For SnSiO4 (Cmmm) we search for the biaxial strain in the (010) plane that gives a density of 5.63 g/cm³ within 0.02 g/cm³. Each run is a MACE-MPA-0 calculation in MACE. Runs are possible only at -1.5, -0.75, 0, +0.75 and +1.5 %.

We start at 0 % and get 5.71 g/cm³. The value so far is too high. Since stretching a crystal usually lowers its density, the next setting to try is +1.5 %, which gives 5.56 g/cm³. A straight line through the last two runs reaches the target at about +0.80 %. The nearest setting we can use is +0.75 %, and it gives 5.64 g/cm³. That meets the target of 5.63 g/cm³ within the tolerance, so no further runs are needed.